Screening crystals of four elements for a specified isotopically pure lattice thermal conductivity at 300 K

The question in this section is which of 11 crystals of four elements has an isotopically pure lattice thermal conductivity at 300 K of 6.58 W/(m K), to within 0.90 W/(m K). The isotopically pure lattice thermal conductivity at 300 K was calculated one candidate at a time with PET-OMat-S+D3(BJ) in UPET 0.3.1. The table below gives the mean atomic mass of every candidate, which was known beforehand.

```
candidate           mean atomic mass (u)
Al2InAsP2 (Imm2)                   50.94
MgZn2Se2S (Imm2)                   57.51
AlGaIn2P4 (P-4m2)                  56.28
LuBi2BrO4 (P4/mmm)                 92.10
Al2InSbP2 (Imm2)                   58.75
ZnAgPS4 (I-4)                      47.49
Zn2HgTe2Se (I-4m2)                110.92
TlAgHg2Te4 (I-42m)                152.98
Zn3CdSeS3 (R3m)                    60.46
MgZn2TeSe2 (P3m1)                  73.43
LiGeBO4 (I-4)                      22.05
```

The choice of candidates was guided by earlier results for crystals of four elements, in which a higher mean atomic mass is mostly accompanied by a lower isotopically pure lattice thermal conductivity at 300 K. The search started with AlGaIn2P4, giving an isotopically pure lattice thermal conductivity at 300 K of 35.51 W/(m K). Since the result is too high, I moved to TlAgHg2Te4, whose mean atomic mass is higher at 152.98 u, and this gives 0.81 W/(m K). The result falls short of the target, so LuBi2BrO4 was chosen for its lower mean atomic mass (92.10 u). It gives 6.28 W/(m K). This is within the tolerance, so this crystal is the one that was being looked for.